I looked for a crystal among 12 crystals that contain caesium with an effective electron mass of 0.188 mₑ within 0.010 mₑ, calculating one candidate at a time with PBE in FLEUR MaX-R8.1. These values rest on structures relaxed with r2SCAN. Previous calculations provide the band gap for all candidates, as follows:

```
candidate	band gap (eV)
Cs3NaH4 (Pmmm)	1.682
CsSnI2Cl (P4/mmm)	0.352
CsI (CsCl type)	3.787
CsCdBr3 (cubic perovskite)	0.784
CsPbCl3 (cubic perovskite)	2.088
CsCdF3 (cubic perovskite)	3.370
CsPbICl2 (P4/mmm)	1.565
Cs2AgAuO2 (C2/m)	1.486
CsNaSe (half-Heusler)	1.556
CsPbI2Cl (P4/mmm)	1.466
CsRbH2 (P4/mmm)	2.152
CsPbI3 (cubic perovskite)	1.416
```

The choice of candidates rests on earlier results for crystals that contain caesium: those with a larger band gap mostly have a larger effective electron mass.

For CsRbH2, the first candidate, the result is 0.493 mₑ. That is too high, so the next candidate has a smaller band gap: CsCdBr3, at 0.784 eV. It gives 0.151 mₑ. The result is below the target, so I took CsPbI3, with a larger band gap of 1.416 eV. It gives 0.171 mₑ. A straight line through the last two results puts the target at a band gap of about 1.953 eV. Of those left, CsPbCl3 comes nearest (2.088 eV), and it gives 0.274 mₑ. A linear estimate through the last two results puts the band gap at about 1.527 eV. The nearest remaining crystal, CsNaSe at 1.556 eV, gives 0.302 mₑ. Contrary to expectation from band gap, the result for CsNaSe lies further from the target. The search continues with another candidate. Since the value is too high, the next choice is CsPbI2Cl, whose band gap is smaller at 1.466 eV. The result is 0.181 mₑ. This crystal is the one being sought, so the search ends after six runs.